The goal is a crystal with an elastic constant C12 of 105.62 GPa, within 3.00 GPa. The candidates are 14 crystals that contain barium. We compute them one after another with MACE-MPA-0 in MACE.

The following table lists the formation energy of every candidate from earlier calculations.

\begin{tabular}{lrr}
\hline
candidate & structure & formation energy (eV/atom) \\
\hline
Ba2ZrHfO6 & P4/mmm & -3.453 \\
Ba4Se3S & Pm-3m & -2.052 \\
Ba2HfTiO6 & Fm-3m & -3.372 \\
Ba2SrHf3O9 & P4/mmm & -3.526 \\
Ba2NbGaO6 & P4/mmm & -2.713 \\
Ba3CaSb2O & P4/mmm & -1.191 \\
BaS & rock salt & -2.085 \\
Ba2Li2Mg2O5 & P-3m1 & -2.257 \\
Ba3PbS4 & Pm-3m & -1.684 \\
Ba2SrRuS6 & R-3 & -1.121 \\
Ba2ZrTiS6 & Fm-3m & -1.695 \\
BaHfAl2O6 & P4/mmm & -2.970 \\
Ba2SrHf3O9 & P-3m1 & -3.524 \\
Ba2TiTe4 & I4/mmm & -1.276 \\
\hline
\end{tabular}

Previous results on crystals that contain barium indicate that the elastic constant C12 is mostly lower where the formation energy is higher. The search relies on this trend. Ba2TiTe4 is calculated first. The result is 18.59 GPa. This falls short of the target. The next candidate has a lower formation energy. We choose BaHfAl2O6, with -2.970 eV/atom, which yields 174.14 GPa. Fitting a straight line to the last two results gives a formation energy of about -2.224 eV/atom. Of the candidates left, Ba2Li2Mg2O5 lies closest with -2.257 eV/atom. The calculation returns 80.90 GPa. By a linear estimate, the target corresponds to a formation energy of about -2.446 eV/atom. Ba2NbGaO6, at -2.713 eV/atom, is the nearest remaining choice. It yields 88.10 GPa. A total of four runs did not yield the wanted crystal. The search rule, together with these results, points to a formation energy between -2.970 eV/atom and -2.713 eV/atom. None of the untried candidates has a formation energy within these bounds. The result closest to the target was that of Ba2NbGaO6, at 88.10 GPa.